# Search of tungsten-doped crystals that contain oxygen for a given change in volume per atom

This search looks for a crystal among 9 tungsten-doped crystals that contain oxygen whose change in volume per atom comes to 0.4 %, to within 0.1 %. Each is calculated in turn with SevenNet-l3i5 in SevenNet 0.13.0. Earlier calculations supply distance to the site's neighbours for all candidates, listed below.

```json
[
  {"candidate": "MoSnO4", "crystal structure": "I4_1md", "defect": "W-doped, cell of 24 atoms", "mean distance to neighbours (Å)": 2.01},
  {"candidate": "LuScTa2O8", "crystal structure": "P2", "defect": "W-doped, cell of 24 atoms", "mean distance to neighbours (Å)": 2.03},
  {"candidate": "GaInO3", "crystal structure": "R32", "defect": "W-doped, cell of 40 atoms", "mean distance to neighbours (Å)": 2.14},
  {"candidate": "Al2O3", "crystal structure": "R-3c", "defect": "W-doped, cell of 40 atoms", "mean distance to neighbours (Å)": 2.12},
  {"candidate": "LaAlO3", "crystal structure": "R-3c", "defect": "W-doped, cell of 40 atoms", "mean distance to neighbours (Å)": 2.65},
  {"candidate": "Ta3NbO10", "crystal structure": "Pmm2", "defect": "W-doped, cell of 28 atoms", "mean distance to neighbours (Å)": 2.12},
  {"candidate": "AlInO3", "crystal structure": "R3c", "defect": "W-doped, cell of 40 atoms", "mean distance to neighbours (Å)": 2.17},
  {"candidate": "Li2Cr3TeO8", "crystal structure": "R-3m", "defect": "W-doped, cell of 28 atoms", "mean distance to neighbours (Å)": 2.03},
  {"candidate": "LiV2O5", "crystal structure": "Pnma", "defect": "W-doped, cell of 32 atoms", "mean distance to neighbours (Å)": 1.85}
]
```

Earlier results on tungsten-doped crystals that contain oxygen show a trend: where distance to the site's neighbours is larger, change in volume per atom is mostly smaller. Candidates are chosen with this in mind.

W-doped LiV2O5 is run first and gives 1.9 %.

Result too high. Next candidate W-doped MoSnO4, distance to the site's neighbours 2.01 Å, larger than before. Result 0.4 %.

The result is close enough to 0.4 %, so this crystal is the one. Search finished.